### Searching crystals that contain tellurium for a chosen density

Here we have 14 crystals that contain tellurium. We want one whose density is 5.3 g/cm³, give or take 0.2 g/cm³. The runs use PBE in the unnamed code, one candidate at a time.

Each candidate's mean atomic mass is known in advance. It is listed below.

| candidate | mean atomic mass (u) |
|---|---|
| Mg5NiTe6 (P-4m2) | 78.8 |
| Mg5Te2 (P3m1) | 53.8 |
| GeSbTe3 (P6/mmm) | 115.4 |
| MgZnTe2 (P-4m2) | 86.2 |
| Te2O (P4/nmm) | 90.4 |
| TiTe2 (CdI2 type) | 101.0 |
| MoTe2 (CdI2 type) | 117.0 |
| Be2Te (antifluorite) | 48.5 |
| Pb3Te2Se (I4/mmm) | 159.3 |
| Mg5Te3 (P-3m1) | 63.0 |
| SnTe (P6_3/mmc) | 123.2 |
| Te3O7 (R-3m) | 49.5 |
| Bi4Te3 (P-43m) | 174.1 |
| SnTeO3 (R3c) | 58.9 |

The mean atomic mass helps us here. In earlier results for crystals that contain tellurium, crystals with a higher mean atomic mass mostly also had a higher density.

The search begins with TiTe2, which gives 5.9 g/cm³.

The value is above the target. Next comes MgZnTe2, whose mean atomic mass is lower at 86.2 u. The result is 4.5 g/cm³.

The straight line through the last two results reaches the target at a mean atomic mass of about 94.7 u, and Te2O (90.4 u) is closest among those left. It gives 5.6 g/cm³.

The search ends here without a match. From the results so far and the rule behind the search, the wanted crystal should have a mean atomic mass between 86.2 u and 90.4 u. No untried candidate falls in that range. The closest result was that of Te2O, at 5.6 g/cm³.